Here the aim was an elastic constant C11 of 288.35 GPa, within 10.00 GPa, among 13 crystals that contain barium. Each candidate was calculated in turn at the PBEsol level in VASP 6.6.1. Below, the candidates are listed together with their formation energy, taken from earlier calculations.

| candidate | structure | formation energy (eV/atom) |
|---|---|---|
| BaSrTi2O6 | P4/mmm | -3.2497 |
| BaLiSb | P-6m2 | -0.9200 |
| BaTi2SnO6 | P4/mmm | -2.7637 |
| Ba2HfPbO6 | P4/mmm | -2.6350 |
| Ba3ZrSn2O9 | P-3m1 | -2.6942 |
| BaCa2S3 | P-3m1 | -2.1263 |
| BaAlSiH | P3m1 | -0.4708 |
| BaSrIN | R3m | -1.2052 |
| BaSrW2O8 | I-4 | -2.6836 |
| BaSrCl4 | P4/mmm | -2.5728 |
| BaRu2As2 | I4/mmm | -0.6951 |
| BaMgGe | half-Heusler | -0.3556 |
| BaAlGa | P-6m2 | -0.3525 |

Guided by earlier results for crystals that contain barium, candidates were chosen on the basis that a higher formation energy mostly goes with a lower elastic constant C11 among them.

Starting with BaAlGa, we obtain an elastic constant C11 of 82.93 GPa. With the value below the target, we turned to BaSrCl4, whose formation energy is lower at -2.5728 eV/atom, giving 52.61 GPa. This step, to BaSrCl4, went against the rule of thumb, indicating that the formation energy alone does not decide. The search was continued. Being too low, the value calls for a lower formation energy. For BaSrTi2O6, with -3.2497 eV/atom, the result is 340.22 GPa. With the value above the target, we turned to Ba3ZrSn2O9, whose formation energy is higher at -2.6942 eV/atom, giving 282.13 GPa. The search among crystals stopped here, with the sought crystal identified after four runs.